The strain normal to the plane of Zn3Te2Se (P3m1) depends on the biaxial strain in the (0001) plane. The setting at which it reaches 0.59 %, within 0.10 %, is located here by calculations with r2SCAN in VASP. The available settings are restricted to -2, -1, +1 and +2 %, and no intermediate values can be computed.

The first run, at +1 %, gives -0.53 %. The next run uses -1 % and gives 0.52 %. This setting was chosen because the value so far was too low, and a crystal that is stretched in a plane usually gets thinner across it. This value lies within the tolerance, so no further runs are needed.